# Finding a crystal of the required Young's modulus among crystals of space group R3m

Which of these 13 crystals of space group R3m comes to a Young's modulus of 172.0 GPa within 8.0 GPa? Candidates are taken one at a time, with SevenNet-0 calculations in SevenNet. For each candidate, the mean nearest-neighbour distance from previous calculations is listed below.

```
candidate   mean nearest-neighbour distance (Å)
GaBP2                                      2.06
LiGaS2                                     2.27
AlB4Sb4N                                   2.08
Sc2Zn2CdO6                                 2.05
MgScGaO4                                   1.99
LiHg5O3F5                                  2.16
Si6GeSnC6                                  1.95
YSc3InN5                                   2.30
ZnCd3Te3Se                                 2.67
AlAuSe2                                    2.48
Hf2Ti2VN5                                  2.16
In4CdSb4S                                  2.77
VSn3TeS7                                   2.51
```

Earlier results for crystals of space group R3m show that those with a larger mean nearest-neighbour distance mostly have a lower Young's modulus, which guides the choice here.

The calculation for MgScGaO4, the first candidate, gives 159.9 GPa.

Since that is too low, Si6GeSnC6 is run next for its smaller mean nearest-neighbour distance (1.95 Å). It gives 173.9 GPa.

This crystal is the one sought, and the search ends.